Which value of the strain along [110] under uniaxial stress gives Zn2NiPd (P4/mmm) the wanted Fermi velocity

The aim was a Fermi velocity of 5.91 ×10⁵ m/s for Zn2NiPd (P4/mmm), within 0.04 ×10⁵ m/s, by varying the strain along [110] under uniaxial stress. Calculations used PBEsol in CP2K. The crystal structures had been relaxed beforehand with PBE. Only -1.6, -0.8, 0, +0.8 and +1.6 % are available as settings for the runs.

We started at 0 %. This gives 5.66 ×10⁵ m/s. This is too low. To find the direction, we made a second run at -1.6 %, which gives 5.25 ×10⁵ m/s. From a straight line through the last two results, the target lies at about +0.98 %. At +0.8 %, the closest setting, the value is 5.90 ×10⁵ m/s. This meets the target within the tolerance. The search required three runs.

Each run from the steps above is given in the table below, in the order performed.

| strain (%) | mean Fermi velocity (×10⁵ m/s) |
|---|---|
| 0 | 5.66 |
| -1.6 | 5.25 |
| 0.8 | 5.90 |